This part concerns HfSe2 (single layer). Using PBEsol calculations in VASP, I search for the biaxial strain in its plane at which its minimum direct gap is 1.391 eV, give or take 0.005 eV. For this question I am limited to the settings 0, +1, +2 and +4 %, and I cannot place runs between them.

My first calculation was at +4 %. The result is 1.502 eV. Since the first value, taken at one end of the available settings, was too high, the remaining candidates all lie on a single side. Next comes +1 %, and it gives 1.424 eV.

A straight line through the last two runs reaches the target at about −0.3 %. The nearest available setting is 0 %, which gives 1.394 eV. Since this is within the tolerance, no further runs were needed.